The aim is a lattice parameter a of 3.599 Å for BN (zinc blende), within 0.002 Å. The pressure required is searched for with GFN1-xTB in tblite 0.8.0. No settings other than 0, 1.5, 3 and 6 GPa were considered in the runs.

At 0 GPa, the first run yields 3.612 Å.

So far the value is too high. 1.5 GPa is tried next, since pressure usually shortens the lattice parameters. It gives 3.607 Å.

From the last two runs, a straight line suggests about 3.9 GPa. The closest setting available is 3 GPa, which yields 3.603 Å.

The setting is moved on in the same direction to 6 GPa, as the last step was too short. The result is 3.594 Å.

No setting meets the target. The neighbouring settings 3 GPa and 6 GPa give results on either side of 3.599 Å, but neither lies within the tolerance. The closer of the two is 3 GPa, with 3.603 Å. Linear interpolation between them reaches the target at about 4.3 GPa.